Our question is simple to state: what strain along [111] under uniaxial stress brings the density of SrTiO3 (cubic perovskite) to 5.180 g/cm³, to within 0.004 g/cm³? Calculations with PBEsol in GPAW will tell us. Runs are available at -1.6, -0.8, 0, +0.8 and +1.6 % and at no other settings.

Starting at 0 %, the calculation returns 5.141 g/cm³. It helps to recall that stretching a crystal usually lowers its density. With the value too low, this points us toward −0.8 %, which gives 5.162 g/cm³. From a linear estimate through the last two runs we get about −1.49 %, so we run at the nearest available setting, −1.6 %. It gives 5.182 g/cm³. This result is close enough to the target, so the search stops after three runs.